We want the share of Ge replaced by Zr at which the volume per atom of SiGe3O8 (P2/m) reaches 9.251 Å³, within 0.100 Å³. CHGNet 0.3.0 calculations in the chgnet package answer this. Only a fixed set of settings is available: 0, 33.3, 66.7 and 100 %.

We start at 33.3 %. The result is 10.124 Å³.

The result lies too high. A single run cannot show the trend. We test 0 % and get 9.293 Å³. This meets the target of 9.251 Å³. The search ends.